Search over biaxial strain in the (100) plane for the density of ZrO2 (P2_1/c)

Looking for the biaxial strain in the (100) plane that gives ZrO2 (P2_1/c) a density of 5.723 g/cm³ (within 0.010 g/cm³). Using rigid-ion Morse in LAMMPS 22 Jul 2025. Settings are limited to -1.6, -0.8, 0, +0.8 and +1.6 %. Other values cannot be run.

Started at 0 %. Result: 5.782 g/cm³. Value too high at this point. Stretching a crystal usually lowers its density, so we try +1.6 % next. The run gives 5.660 g/cm³. By a straight line through the last two points, the target lies at about +0.77 %. The run at +0.8 %, the closest setting available, gives 5.719 g/cm³. That is within the tolerance. We stop here.